We screen 13 crystals of space group C2/m for a band gap of 2.036 eV, within 0.100 eV, calculating one candidate after another with r2SCAN in the unnamed code. The mean atomic mass of each candidate is already known:

| candidate | mean atomic mass (u) |
|---|---|
| InAlN2 | 42.45 |
| Cd2As2O7 | 44.24 |
| MgTiO3 | 24.03 |
| Sn2Te5 | 125.06 |
| BaSnP2O8 | 37.16 |
| In3Sn | 115.79 |
| WMoSi4 | 65.36 |
| HfZn3AlGa2 | 77.29 |
| ScAl2Cu3O6 | 32.13 |
| Al2Cu2Pt | 75.23 |
| RbLuAg8Sb4 | 115.03 |
| CdPb5S6 | 111.73 |
| TaNb3V2C6 | 52.80 |

In crystals of space group C2/m, earlier results link a higher mean atomic mass mostly to a smaller band gap. This trend guides which candidate comes next.

We start with HfZn3AlGa2, which gives 0.000 eV. Since the value falls short of the target, ScAl2Cu3O6 follows, with a lower mean atomic mass (32.13 u) and a result of 2.378 eV. A straight line through the last two points meets the target at a mean atomic mass of about 38.62 u, so BaSnP2O8 (37.16 u) is next. It gives 4.800 eV. Against the rule of thumb, BaSnP2O8 moved the result away from the target. The mean atomic mass is not all that counts, and the search goes on. To lower the result, Al2Cu2Pt is chosen for its higher mean atomic mass of 75.23 u. It gives 0.000 eV. To raise the result, InAlN2 is chosen for its lower mean atomic mass of 42.45 u. It gives 1.981 eV. The result is within tolerance, and the search ends with this crystal after five runs.